For AlBN2 (P3m1), the pressure that gives a minimum direct gap of 7.1 eV, within 0.1 eV, is sought with G0W0@PBE calculations in VASP. Structures were relaxed beforehand with PBEsol. The search is limited to runs at 0, 4, 8 and 16 GPa.

Starting at 0 GPa gives 6.6 eV. The first run used the extreme setting and gave a value that is too low, so only settings on one side remain. The next is 8 GPa, which gives 6.9 eV.

On a straight line through the last two points, the target lies at about 13.3 GPa. A run at the nearest setting, 16 GPa, gives 7.2 eV. That is close enough to 7.1 eV, within tolerance, so no further run is made.